Which of these 15 films that contain aluminium reaches an electron affinity of 2.119 eV (within 0.100 eV)? We check one candidate after another with HSEsol calculations in VASP. Before these calculations, all structures were relaxed with r2SCAN.

For each candidate, the band gap is already known from earlier calculations:

```
candidate          crystal structure    film  band gap (eV)
ScAl2InN4(11-20)                P3m1   5.0 Å          1.985
Al3In2P5(11-20)                  R3m   6.0 Å          1.248
Al4InSb4P(100)                   I-4  19.2 Å          1.068
AlGaSbAs(11-20)                  R3m   6.3 Å          0.666
Al3As2P(11-20)                  P3m1   7.9 Å          1.913
AlGeP(11-20)                    P3m1   7.8 Å          1.021
Al3AsPN(11-20)                  P3m1   7.3 Å          2.054
AlGa4P5(11-20)                   R3m   5.8 Å          1.064
AlGa2In2P5(11-20)                R3m   7.9 Å          1.965
AlInAs2(11-20)                  P3m1   8.3 Å          2.112
AlIn2As3(100)                  I-4m2   6.3 Å          0.899
AlAs(110)                zinc blende   8.0 Å          1.820
AlBN2(11-20)                    P3m1   8.6 Å          3.939
Al4GaSb5(11-20)                  R3m   8.7 Å          1.322
Y2ScAlO6(11-20)                P-6m2   5.3 Å          4.317
```

For films that contain aluminium, earlier results suggest that the band gap and the electron affinity tend to move in opposite directions: a larger band gap mostly means a smaller electron affinity. That guides which candidate to try. First up is Y2ScAlO6(11-20), with an electron affinity of 1.564 eV. To bring the value up, we choose a crystal with a smaller band gap, namely AlBN2(11-20) (3.939 eV). The result is 2.065 eV. The result falls inside the tolerance, so this crystal is the one we were after.